The aim is to find, among 10 crystals of space group P4/mmm, one with a minimum direct gap of 4.5 eV, within 0.1 eV. We calculate the minimum direct gap for one candidate at a time with PBEsol0 in VASP 6.6.1. Before these calculations, all structures had been relaxed with r2SCAN. The mean atomic mass is already known for every candidate and is listed below.

```
candidate   mean atomic mass (u)
BaTiAl2O6                  33.52
HfTiPb2O6                  73.68
SrTi2PbO6                  48.65
SrTiAl2O6                  28.54
Sc5AlN6                    27.98
Ca2ScTaO6                  40.21
Cs2SrV4O12                 39.43
Ba2HfTiO6                  59.70
Sc5InN6                    35.30
Sc5GaN6                    31.55
```

For crystals of space group P4/mmm, earlier results point to a rule: a higher mean atomic mass usually means a larger minimum direct gap. That guides the choice of candidates.

1. The search begins with BaTiAl2O6, at 2.4 eV.
2. Too low. We move to a higher mean atomic mass and try Ba2HfTiO6 (59.70 u), which gives 4.6 eV.

That fits, so the search stops with this crystal.